Goal: a volume per atom of 16.072 Å³ (tolerance 0.010 Å³) for Ni2CuAg3Sn2 (P-4m2), by adjusting the biaxial strain in the (001) plane. Method: SevenNet-0 in SevenNet. I can only run calculations at the following settings: -1.6, -0.8, 0, +0.8 and +1.6 %.

The first run, at 0 %, gave 16.191 Å³.

The value so far is too high. Since stretching a crystal usually gives it more volume, I moved to -1.6 %, which gave 16.072 Å³. The result lies within the tolerance of the target, so no further runs are needed.